The question is at which biaxial strain in the (001) plane the volume per atom of IrO2 (rutile) comes to 11.287 Å³, within 0.030 Å³. The runs use MACE-MPA-0 in MACE. Calculations can be done at -2.4, -1.2, 0, +1.2 and +2.4 % and at no other setting.

First run at 0 %. Result: 11.110 Å³. Result so far: too low. From physics, stretching a crystal usually gives it more volume. The search therefore continues with +1.2 %, which gives 11.267 Å³. This is within the tolerance. The search ends.